# Search for a given density in crystals of space group Cm

Question: which of 11 crystals of space group Cm has a density of 3.72 g/cm³, within 0.30 g/cm³? The density is calculated with PET-MAD-S 1.6 in UPET, one candidate at a time.

The mean atomic mass of each candidate is already known:

```
candidate    mean atomic mass (u)
ZrHf5C3N3                    88.5
AlGa2Au3Te6                 126.9
AlGa3Sb3P                    79.1
Ga4Se2SI                     74.5
Zn5Se2S3                     58.1
Si5Sn3                       62.1
CsNa3Se6                     67.6
YAl3B2N6                     23.0
Ba3SrSi4N8                   45.3
In6As5P                      91.2
Ta5NbN6                      90.1
```

Among crystals of space group Cm, those whose mean atomic mass is higher have mostly shown a higher density in earlier results. The search uses this as a guide.

1. The search starts with In6As5P, which gives 5.42 g/cm³.
2. To come down, the next choice is AlGa3Sb3P, whose mean atomic mass of 79.1 u is lower. It gives 4.92 g/cm³.
3. A straight line through the last two results puts the target at a mean atomic mass of about 50.1 u. Of those left, Ba3SrSi4N8 comes nearest (45.3 u) and gives 5.04 g/cm³.
4. The result for Ba3SrSi4N8 moved away from the target, against the rule of thumb, so mean atomic mass is not all that counts. The search goes on. To come down, the next choice is YAl3B2N6, whose mean atomic mass of 23.0 u is lower. It gives 3.58 g/cm³.

This is the crystal that was wanted, and the search ends.